Finding the right biaxial strain in the (0001) plane for the in-plane stress of WSiC2 (P3m1)

We looked for the biaxial strain in the (0001) plane that brings the in-plane stress of WSiC2 (P3m1) to −4.9 GPa, with a tolerance of 0.5 GPa, using PBEsol in VASP. Only the settings -1, -0.5, +0.5 and +1 % were possible for the runs.

At −0.5 %, the result is −2.3 GPa. So far the value is too high. We know that more stretching needs more tensile stress, so the next step was −1 %, which gave −4.7 GPa. We stopped here, since this result is within the tolerance. In total the search took two runs.